The target is a band gap of 0.9 eV, within 0.1 eV, among 13 crystals that contain scandium. Each candidate is calculated in turn with PBE, using FLEUR. Relaxed structures served as input, obtained beforehand with PBEsol.

Each candidate's mean atomic mass, known beforehand, is given in the following table.

| candidate | mean atomic mass (u) |
|---|---|
| ScTi2N (P6_3/mmc) | 38.67 |
| ScZn2Al3O8 (R-3m) | 27.48 |
| Y2ScAlN4 (P-42m) | 38.22 |
| ScAlN2 (P4/mmm) | 24.99 |
| Y3Sc2GaN6 (P3m1) | 42.53 |
| Sc2AlN3 (C2/c) | 26.49 |
| La2ScGa9 (P-3m1) | 79.19 |
| Sc3AlO6 (R3) | 25.78 |
| ScCrMo2 (P2/m) | 72.21 |
| Y2ScInN4 (R3m) | 49.20 |
| Y2ScAlN4 (Cmmm) | 38.22 |
| Sc3TlN (Pm-3m) | 70.65 |
| ScZnGaO4 (Imma) | 34.87 |

Earlier results for crystals that contain scandium show that those with a higher mean atomic mass mostly have a smaller band gap. This guides the choice among the candidates.

1. For ScCrMo2, the first candidate, the calculation gives 0.0 eV.
2. The value is below the target. A candidate with a lower mean atomic mass, Sc3TlN at 70.65 u, gives 0.0 eV.
3. With the result too low, Y2ScInN4 is chosen for its lower mean atomic mass of 49.20 u. It returns 0.9 eV.

The answer is Y2ScInN4, whose result of 0.9 eV meets the target after three runs.